Calculations with rSCAN in VASP 6.6.1 are made one candidate at a time, to find which of 13 crystals of space group R-3m has a minimum direct gap of 0.9 eV, within 0.1 eV. The atoms sit where a prior relaxation with r2SCAN placed them.

Known values of mean atomic mass for all candidates are collected below.

| candidate | mean atomic mass (u) |
|---|---|
| Mg2GaIn3O8 | 42 |
| SiGe5N8 | 36 |
| ScAgO2 | 46 |
| RbPt2S3 | 95 |
| CsPt2S3 | 103 |
| GaIn3Cd2O8 | 55 |
| YAgO2 | 57 |
| NaBiS2 | 74 |
| SnPb4Te5 | 159 |
| NaYS2 | 44 |
| NaPt2S3 | 85 |
| KPt2S3 | 88 |
| GaAgO2 | 52 |

Among crystals of space group R-3m, a higher mean atomic mass has mostly gone together with a smaller minimum direct gap in earlier results, and that pattern guides the search.

Starting with GaAgO2, the calculation gives 2.3 eV. Above the target, then. Next in line is CsPt2S3, chosen for its higher mean atomic mass of 103 u, and it gives 1.5 eV. Since the value is above the target, SnPb4Te5 follows, its mean atomic mass of 159 u being higher. It returns 0.9 eV. This crystal fits, and the search ends here.